# Finding the pressure that gives LiNbS2 (P6_3/mmc) a desired lattice parameter a

At which pressure does the lattice parameter a of LiNbS2 (P6_3/mmc) come to 3.318 Å, within a tolerance of 0.005 Å? To answer this, a series of PBEsol calculations was run in CP2K. Calculations are available only at 0, 3, 6 and 12 GPa, so the answer can be given only in terms of these settings.

At 12 GPa, the initial run produces 3.252 Å. It is established that pressure usually shortens the lattice parameters. As the value found up to this point is too low, the search continued at 6 GPa, where the calculation gave 3.295 Å. A straight line through the last two runs reaches the target at about 2.8 GPa. The nearest available setting is 3 GPa, which gives 3.320 Å. With this value inside the tolerance, the search is complete, having taken three runs in total.